## Finding a target electron affinity among sheets that contain sulfur

The question was which of 10 sheets that contain sulfur had an electron affinity of 5.0 eV, within 0.1 eV. We calculated the electron affinity one candidate at a time, with LDA in PySCF 2.15.1. The geometries came from an earlier relaxation with rev-vdW-DF2. The band gap of every candidate was already known from earlier calculations. Here they are.

\begin{tabular}{lrr}
\hline
candidate & form & band gap (eV) \\
\hline
PtSnSe2S2 & single layer & 0.8 \\
MoS2 & 4 layers & 1.0 \\
Ge2Sb2S5 & 2 layers & 0.4 \\
PdPtSe2S2 & 2 layers & 0.8 \\
WS2 & 5 layers & 0.9 \\
GeSnSeS & 2 layers & 0.8 \\
PbSnS2 & 2 layers & 1.1 \\
Sn2SeS & single layer & 1.1 \\
Ge2SeS & single layer & 1.2 \\
Sn4TeSe2S & 2 layers & 0.4 \\
\hline
\end{tabular}

Among sheets that contain sulfur, a larger band gap had mostly gone with a smaller electron affinity in earlier results. We used this to choose.

First came PbSnS2. Its electron affinity was 3.3 eV. This was too low. We picked Ge2Sb2S5, with a smaller band gap of 0.4 eV. The result was 5.0 eV. That result lay within the tolerance. This was the crystal looked for, found after two runs.